Choosing the biaxial strain in the (001) plane at which Fe2Co3Ni3 (P-4m2) attains a required density

At which biaxial strain in the (001) plane does the density of Fe2Co3Ni3 (P-4m2) reach 8.78 g/cm³, to within 0.01 g/cm³? Calculations with PBE in VASP are used to find out. A run may be requested at -3, -2, -1 and 0 %, but not at any other setting.

Starting at −2 %, we obtain 8.86 g/cm³. The value so far is too high. Since stretching a crystal usually lowers its density, the next setting to try is −1 %, which gives 8.78 g/cm³. That is close enough to the target to count, and the search ends here.